The band gap of Gd2SO2 (P-3m1) is to be brought to 3.75 eV, within 0.01 eV. The required biaxial strain in the (11-20) plane is found by runs with HSE03, done in VASP. For the structures, an earlier relaxation with PBEsol was used. Runs are possible only at 0, +0.75, +1.5 and +2.25 %.

The starting point is 0 %. There, 3.90 eV is found. Too high a value was returned by the first run. That run had been made at an extreme setting. For this reason the remaining candidates all lie on one side, and +0.75 % is taken next. The result is 3.83 eV. The last two runs are joined by a straight line. It meets the target at about +1.61 %. At +1.5 %, the nearest setting, 3.75 eV is found. The tolerance is met, so no further runs are needed.